This search determines the isotropic strain that gives ZnS (wurtzite) a width of the top valence band of 2.28 eV within 0.01 eV. Each run is an LDA calculation in the unnamed code. Only the following settings can be computed: 0, +0.6, +1.2, +1.8, +2.4 and +3 %.

The first run, at +3 %, gives 2.07 eV. Starting from an extreme setting gave a value that is too low. That leaves settings on one side only, and the next run, with +1.2 %, gives 2.24 eV. The linear estimate from the last two runs is about +0.78 %. The closest setting that can be run is +0.6 %, and it gives 2.30 eV. Between +0.6 % and +1.2 % no further setting is available, and the target of 2.28 eV falls between their results. Neither is close enough. +0.6 % comes nearest with 2.30 eV. A linear estimate puts the target at roughly +0.80 %.